**Screening films that contain tellurium for a target ionisation energy**

Using LDA in CP2K, candidates from 11 films that contain tellurium are calculated one after another to find an ionisation energy of 6.153 eV, within 0.050 eV. Structures used here come from an earlier relaxation with PBE. The table below lists the band gap for each candidate, taken from earlier calculations.

| candidate | crystal structure | film | band gap (eV) |
|---|---|---|---|
| ZnHg4Te5(100) | I-4m2 | 9.3 Å | 0.7 |
| Cd2SnTe3(100) | I4/mmm | 4.4 Å | 1.0 |
| Na2Bi2TeS3(010) | Cm | 8.3 Å | 1.5 |
| Al4TeSeC2(11-20) | – | 7 Å, Se at the surface | 0.9 |
| MgTe(10-10) | wurtzite | 12.0 Å | 2.2 |
| P2Te3(010) | Pnma | 5.8 Å | 0.3 |
| Sc2GeTe3Se(100) | Imm2 | 5.8 Å | 0.9 |
| Al2TeC(11-20) | – | 7 Å, Te at the surface | 0.7 |
| Mg6Te2SeS3(10-10) | P31m | 6.4 Å | 2.4 |
| Ge2Sb2Te5(010) | Cm | 6.1 Å | 0.7 |
| Zn5Te2Se2S(11-20) | R3m | 4.1 Å | 2.5 |

The choice draws on earlier results for films that contain tellurium: those with a larger band gap mostly show a higher ionisation energy. First in line is P2Te3(010), whose ionisation energy is 4.969 eV. This is too low, so a crystal with a larger band gap is next: Mg6Te2SeS3(10-10), with 2.4 eV. It gives 6.113 eV. Its value matches the target of 6.153 eV within the tolerance, so the search ends here.